The target is a Fermi velocity of 9.443 ×10⁵ m/s for Pt2Si (I4/mmm), within 0.050 ×10⁵ m/s. The corresponding strain along [100] under uniaxial stress is located by a sequence of PBEsol calculations in CP2K 2026.2. Within the present scheme, calculations are possible exclusively at 0, +1.2, +2.4 and +3.6 %.

A first calculation at +3.6 % gives 9.122 ×10⁵ m/s. The search began at an extreme of the available settings. The value obtained there was too low, which leaves only settings on one side. Of these, +1.2 % is taken next and gives 9.834 ×10⁵ m/s. From a linear estimate based on the last two runs, the target lies at about +2.5 %. The next run is therefore made at +2.4 %, the nearest available setting, and gives 9.436 ×10⁵ m/s. Since this is within the tolerance, the search terminates here, having required three runs.